Control of the strain normal to the plane of MoB (Cmcm) by way of the biaxial strain in the (001) plane

For MoB (Cmcm), the strain normal to the plane is to be brought to −1.1 %, within 0.1 %, by varying the biaxial strain in the (001) plane. Calculations with rev-vdW-DF2 in VASP supply the values. Calculations are available only at -1.6, -0.8, +0.8 and +1.6 %.

A first calculation at +0.8 % yields −0.6 %.

The current result is too high, and a crystal that is stretched in a plane usually gets thinner across it. This points to +1.6 % as the next setting. The run there gives −1.1 %.

The target was −1.1 %. This result is within the tolerance, so no further run is needed.